**Choosing from crystals of space group Cm that contain arsenic by band gap**

The target is a band gap of 1.063 eV, within 0.060 eV, among 13 crystals of space group Cm that contain arsenic. Each candidate's band gap is calculated in turn with SCAN in VASP. The geometries come from a prior relaxation with r2SCAN. Each candidate's mean atomic mass is known beforehand and listed here.

```
candidate   mean atomic mass (u)
Al6Sb5As                      70
Ga6SbAs3P2                    69
AlInAsP                       62
Ga2InBi2As                   125
Al3InBi3As                   112
Au4AsP5                      102
Al6AsN5                       26
Cs4As3Cl3                     86
Au4As5P                      119
Al3InSb3As                    79
Al3Sb2As                      67
TaNbW2As8                    103
AlB3AsPN2                     24
```

Earlier results for crystals of space group Cm that contain arsenic point to a rule that holds for most of them: a higher mean atomic mass goes with a smaller band gap. The candidates were picked on that basis. First candidate: Al3InSb3As, giving 0.564 eV. The result is below the target, so I took AlInAsP, with a lower mean atomic mass of 62 u. It gives 1.445 eV. A linear estimate through the last two results puts the mean atomic mass at about 69 u. The nearest remaining crystal, Ga6SbAs3P2 at 69 u, gives 0.366 eV. The linear estimate from the last two results is a mean atomic mass of about 64 u. The closest remaining candidate is Al3Sb2As, at 67 u, giving 1.084 eV. This is the crystal I was looking for, so the search ends here.